Among 12 mercury-doped crystals that contain oxygen, we seek one whose maximum gap near the Fermi level equals 0.6 eV within 0.1 eV, evaluating the candidates one after another with PBEsol in VASP.

The table below gives the change in volume per atom of each candidate, taken from earlier calculations.

| candidate | crystal structure | defect | change in volume (%) |
|---|---|---|---|
| Na3AgO | Pm-3m | Hg-doped, cell of 35 atoms | 0.43 |
| LiTaO3 | R3c | Hg-doped, cell of 40 atoms | 4.60 |
| AlInCu2O4 | R-3m | Hg-doped, cell of 32 atoms | 0.77 |
| NaAgH2O2 | P2_12_12 | Hg-doped, cell of 36 atoms | 0.01 |
| LaYAl2O6 | R32 | Hg-doped, cell of 40 atoms | 5.04 |
| Li3Al2GaO6 | C2/m | Hg-doped, cell of 36 atoms | 5.53 |
| BPO4 | I-4 | Hg-doped, cell of 48 atoms | 4.91 |
| LuAl3O6 | R3 | Hg-doped, cell of 40 atoms | 2.36 |
| AlGaIn2O6 | R3 | Hg-doped, cell of 40 atoms | 3.72 |
| Ag2BiO3 | Pc | Hg-doped, cell of 24 atoms | 2.30 |
| Al2AsPO8 | I-4 | Hg-doped, cell of 24 atoms | 1.70 |
| Ga2In2GeO8 | Cm | Hg-doped, cell of 26 atoms | 2.98 |

Previous results for mercury-doped crystals that contain oxygen suggest that their maximum gap near the Fermi level mostly rises with the change in volume per atom, being larger where the change in volume per atom is larger. This relation guided which candidates were tried.

1. The first calculation, for Hg-doped Li3Al2GaO6, yields 2.9 eV.
2. The value exceeds the target, so the next candidate has a smaller change in volume per atom. This is Hg-doped Ag2BiO3, with 2.30 %, and it gives 0.7 eV.

The search ends with Hg-doped Ag2BiO3, whose result of 0.7 eV meets the target of 0.6 eV, after two runs.